Among 13 crystals of space group I4mm, one with a density of 5.204 g/cm³ within 0.090 g/cm³ is sought. PET-MAD-S 1.6+D3(BJ) calculations in UPET, one candidate at a time. Mean atomic mass, already known, for each candidate:

| candidate | mean atomic mass (u) |
|---|---|
| TaVO5 | 44.6 |
| ZrTiPb2O6 | 64.9 |
| HCl | 18.2 |
| Ti2SnPbO6 | 51.8 |
| ScAlGaN3 | 30.6 |
| TiWO5 | 44.5 |
| YScAlN3 | 33.8 |
| Ca3TaBiO7 | 51.8 |
| Sc3AlInN5 | 34.7 |
| TaSbO5 | 54.7 |
| YScInN3 | 48.5 |
| TaNbO5 | 50.6 |
| Zr3HfSi4S4 | 57.7 |

For crystals of space group I4mm, earlier results link a higher mean atomic mass mostly to a higher density. The choice of candidates follows this.

For YScAlN3, the first candidate, density is 4.809 g/cm³. Since the result falls short, the next pick has a higher mean atomic mass: Sc3AlInN5 at 34.7 u, yielding 5.261 g/cm³. Match found after two runs: this crystal meets 5.204 g/cm³ within tolerance.